**Locating a target electron affinity among films that contain tantalum**

Which of 8 films that contain tantalum has an electron affinity of 4.0 eV, within 0.1 eV? We answer this by calculating candidates one by one with PBEsol in VASP 6.6.1. All structures were first relaxed with PBE and then used as they were. The following table gives the band gap of the candidates, as found in earlier calculations.

\begin{tabular}{lrrr}
\hline
candidate & crystal structure & film & band gap (eV) \\
\hline
ScTaO4(001) & P2/c & 10.3 Å & 3.27 \\
YTaO4(010) & P2/c & 5.5 Å & 4.61 \\
Ta2O5(100) & Cmmm & 9.7 Å & 2.18 \\
Ba2ScTaS6(11-20) & R-3 & 14.1 Å & 0.93 \\
TaNO(001) & P2\_1/c & 5.2 Å & 1.79 \\
TaIrSi2(100) & Pmn2\_1 & 4.1 Å & 0.18 \\
TaAlO4(010) & Pbcn & 17.1 Å & 3.17 \\
LiTaO3(11-20) & R3c & 10.4 Å & 3.39 \\
\hline
\end{tabular}

In earlier results for films that contain tantalum, the band gap and the electron affinity mostly move in opposite directions, those with a larger band gap having a smaller electron affinity. We follow this trend in choosing.

1. A first calculation for YTaO4(010) yields an electron affinity of 3.1 eV.
2. That falls short, so a crystal with a smaller band gap is next. For TaAlO4(010), with a band gap of 3.17 eV, we find 3.8 eV.
3. The result is too low. Following the rule of thumb, we pick Ta2O5(100), which has a smaller band gap of 2.18 eV, and obtain 4.0 eV.

This crystal is the one we were looking for, found after three runs.